**Fe4Co5Pt (Cmmm): finding the strain along [001] under uniaxial stress that gives the wanted mean nearest-neighbour distance**

At what strain along [001] under uniaxial stress does the mean nearest-neighbour distance of Fe4Co5Pt (Cmmm) reach 2.448 Å, within 0.001 Å? We answer this with EAM calculations in LAMMPS. The calculations can be done at -1, -0.5, 0, +0.5 and +1 %. No other settings are available.

We start at +0.5 %. The result is 2.444 Å.

The last value was too low. Since stretching a crystal usually moves its atoms apart, the right move is toward +1 %. The result there is 2.448 Å. That falls within the tolerance. We are done after two runs.